At which share of In replaced by B does the density of InN (wurtzite) reach 5.06 g/cm³, within 0.20 g/cm³? Calculations with PBEsol in Quantum ESPRESSO answer this. Results can be obtained at 0, 33.3, 66.7, 83.3 and 100 % only.

The first run is at 66.7 % and gives 6.07 g/cm³.

The value is above the target. With one point the direction is unknown. A second run at 83.3 % gives 4.95 g/cm³.

The result is close enough to the target. No further runs are needed.